## Candidates among films with (11-20) faces for a specified ionisation energy

Which of 9 films with (11-20) faces has an ionisation energy of 5.381 eV, within 0.060 eV? I calculate the ionisation energy one candidate at a time with r2SCAN+D3(BJ)-ATM in the unnamed code. The crystal structures were relaxed beforehand with PBE.

For each candidate, the band gap is already known from earlier calculations:

| candidate | crystal structure | film | band gap (eV) |
|---|---|---|---|
| CsKPtBr3Cl3(11-20) | R3m | 15.0 Å | 1.925 |
| ZnHg2SeS2(11-20) | P3m1 | 8.3 Å | 1.264 |
| AlIn4Sb3N2(11-20) | R3m | 6.2 Å | 0.146 |
| AlInAs2(11-20) | R3m | 6.3 Å | 0.724 |
| Ge3Sn(11-20) | R3m | 6.4 Å, H-capped | 1.175 |
| Al2Ga3AsP4(11-20) | R3m | 7.9 Å | 1.568 |
| Zn2Hg3Te3Se2(11-20) | R3m | 8.9 Å | 1.173 |
| Ga5As4P(11-20) | R3m | 6.0 Å | 0.598 |
| MgZn3Se2S2(11-20) | P3m1 | 4.0 Å | 3.343 |

I rely on a trend from earlier results for films with (11-20) faces: those whose band gap is larger mostly have an ionisation energy that is higher.

The first candidate is MgZn3Se2S2(11-20), and its ionisation energy comes out as 6.411 eV. Too high. I pick CsKPtBr3Cl3(11-20), with a smaller band gap of 1.925 eV, and get 6.974 eV. Against the rule of thumb, CsKPtBr3Cl3(11-20) moved the value away from the target. The band gap does not decide everything. As the value exceeds the target, a candidate with a smaller band gap is chosen, namely AlIn4Sb3N2(11-20) (0.146 eV), which yields 4.756 eV. The linear estimate from the last two runs is a band gap near 0.647 eV. The closest remaining candidate is Ga5As4P(11-20), at 0.598 eV. It gives 5.329 eV. This is the crystal I was looking for, so the search ends here.